The task: among 11 crystals that contain chlorine, find one with an elastic constant C11 of 38 GPa, within 2 GPa. Each candidate takes a PBE+D3(BJ) calculation in GPAW, run one after another. Each candidate's volume per atom is known from earlier calculations and is shown below.

```
candidate         volume per atom (Å³)
ZnCl2 (P4_2/nmc)                23.848
TiPbCl6 (R3)                    27.201
NiICl (R3m)                     23.920
YScCl6 (R3)                     27.468
MnCl2 (P4_2/nmc)                25.587
HfCdCl6 (R3)                    26.734
Sb2I3Cl3 (P31m)                 34.983
RbCl (rock salt)                35.664
CuCl (wurtzite)                 19.183
MgCl2 (R-3m)                    21.986
BaCl2 (P-62m)                   28.959
```

Earlier results show a rule for crystals that contain chlorine: if the volume per atom is larger, the elastic constant C11 is mostly lower. The choice follows this rule.

First comes TiPbCl6: 26 GPa. That is too low, so the next crystal should have a smaller volume per atom: ZnCl2, with 23.848 Å³. It gives 59 GPa. A straight line through the last two results puts the target at a volume per atom of about 25.982 Å³. Of the crystals left, MnCl2 (25.587 Å³) comes nearest, and it gives 38 GPa. So this is the crystal we wanted, found after three runs.